The question is which biaxial strain in the (0001) plane brings the volume per atom of In3Sb2As (P3m1) to 34.711 Å³, within 0.030 Å³. Calculations with SevenNet-0 in SevenNet 0.13.0 answer it. The available settings are limited to 0, +0.5, +1 and +1.5 %.

Starting at 0 %, the calculation gives 34.183 Å³.

Current result: too low. Because stretching a crystal usually gives it more volume, the search moves to +1 %. Result: 34.544 Å³.

A straight line through the last two runs reaches the target at about +1.46 %. The nearest available setting, +1.5 %, gives 34.724 Å³.

This meets the target of 34.711 Å³ within tolerance, so no further runs are needed.